We searched for the biaxial strain in the (001) plane that brought the minimum direct gap of W3SeS5 (Cm) to 0.97 eV, within 0.03 eV, using PBE+D3(BJ) calculations performed with the unnamed code. The grid of settings comprised 0, +1, +2 and +3 % only.

A first calculation was made at 0 % and gave 1.22 eV.
The starting run was made at the end of the available range, and its value was too high. Only settings on one side were left, and +1 % was tried next. It gave 0.99 eV.
The value was within the tolerance, and the search was complete after two runs.